Matching a given minimum direct gap among crystals that contain selenium

Calculations with G0W0@PBE in ABINIT 10.8.3 are used to identify, among 11 crystals that contain selenium, a crystal with a minimum direct gap of 2.4 eV, within 0.2 eV. Candidates are taken one at a time. Structural relaxation preceded these calculations and was performed with r2SCAN. The candidates and their known mean atomic mass are listed below.

| candidate | structure | mean atomic mass (u) |
|---|---|---|
| Sr3SeO2 | P-3m1 | 62 |
| BeCdSeS | Pmm2 | 58 |
| MgPbTeSe | P3m1 | 110 |
| GaCuSeS | Pmm2 | 61 |
| MgSnTeSe | P3m1 | 87 |
| Na2Se | antifluorite | 42 |
| KNbSe3 | R3m | 74 |
| HfSnTe2Se2 | C2 | 118 |
| Rb2Se | antifluorite | 83 |
| BeSe | zinc blende | 44 |
| BeSe | wurtzite | 44 |

For crystals that contain selenium, a higher mean atomic mass has in earlier results usually been accompanied by a smaller minimum direct gap. The next candidate was selected accordingly. Starting with HfSnTe2Se2, the calculated value is 1.4 eV. The result lies below the target, so MgPbTeSe, whose mean atomic mass is lower at 110 u, is calculated next. It yields 2.5 eV. This crystal is therefore the one sought.